At which pressure does the lattice parameter c of MgHgS2 (P-4m2) come to 5.497 Å, within 0.010 Å? We answer this with LDA calculations in GPAW. The workflow supports runs at 0, 1, 2 and 4 GPa and at no other settings.

The first run, at 1 GPa, gives 5.541 Å.

The value so far is too high. Since pressure usually shortens the lattice parameters, the next setting to try is 4 GPa, which gave 5.389 Å.

A straight line through the last two runs reaches the target at about 1.9 GPa. The nearest available setting is 2 GPa, which gives 5.495 Å.

That falls within the tolerance, which finishes the search after three runs.

All of the runs mentioned above are gathered in the following table, in the order they were made.

```
pressure (GPa)  c (Å)
1               5.541
4               5.389
2               5.495
```